## Finding the biaxial strain in the (001) plane that gives a target band gap for LaScTa2O8 (Cm)

The aim is the biaxial strain in the (001) plane at which LaScTa2O8 (Cm) has a band gap of 3.440 eV (tolerance 0.010 eV). Runs were done with PBEsol in VASP. Only -1.5, -0.75, 0, +0.75 and +1.5 % can be run, and nothing in between.

Starting at 0 % gives 3.366 eV. Too low. With a single point the direction is unknown, so a second run at +0.75 %: 3.309 eV. A straight-line estimate through the last two runs gives about -0.97 %. Running the nearest setting, -0.75 %, yields 3.444 eV. That is within the tolerance of the target, so the search stops here after three runs.